The aim is to find, among 8 crystals that contain silicon, one whose lattice thermal conductivity at 300 K is 50.20 W/(m K) within 2.00 W/(m K). Candidates are done one at a time, with PBEsol in VASP. The transverse speed of sound of each candidate is known from earlier calculations. The table lists it.

| candidate | structure | transverse speed of sound (km/s) |
|---|---|---|
| Si9Pb | Imm2 | 3.723 |
| Si3GeO8 | Cmmm | 6.272 |
| MgSiAs2 | I-42d | 2.744 |
| Si9Ge | Imm2 | 4.781 |
| Si9Ge | I-4 | 4.781 |
| SiC3 | P-4m2 | 8.878 |
| Si2N2O | Cmc2_1 | 5.784 |
| Si9Sn | Imm2 | 4.350 |

Among crystals that contain silicon, those with a higher transverse speed of sound mostly have a higher lattice thermal conductivity at 300 K. Earlier results show this. The search uses it.

The first calculation, for MgSiAs2, gives 11.61 W/(m K). The value is too low. So the next pick is Si9Pb, whose transverse speed of sound is higher, at 3.723 km/s. It gives 24.58 W/(m K). Joining the last two results with a straight line gives a target transverse speed of sound of about 5.657 km/s. Next is Si2N2O, the closest left at 5.784 km/s. It gives 76.65 W/(m K). Since this exceeds the target, the search moves to a lower transverse speed of sound. Si9Ge (Imm2) has 4.781 km/s and gives 49.51 W/(m K). This is the crystal sought. The search took four runs.